Biaxial strain in the (001) plane and the volume per atom of Be2GeSnAs4 (I-4)

At which biaxial strain in the (001) plane does the volume per atom of Be2GeSnAs4 (I-4) come to 21.075 Å³, within 0.040 Å³? The question is addressed by calculations with PBEsol, carried out in VASP. Runs can be carried out at -1, 0, +1 and +2 %, and at no other settings.

For the first run, at -1 %, the value obtained is 20.552 Å³.

Given that stretching a crystal usually gives it more volume, and that the present value is too low, the setting 0 % follows. Its result is 20.803 Å³.

According to a linear estimate from the last two runs, the target lies at about +1.1 %. A run at the nearest available setting, +1 %, gives 21.049 Å³.

Since the target of 21.075 Å³ is met within the tolerance, the search stops here.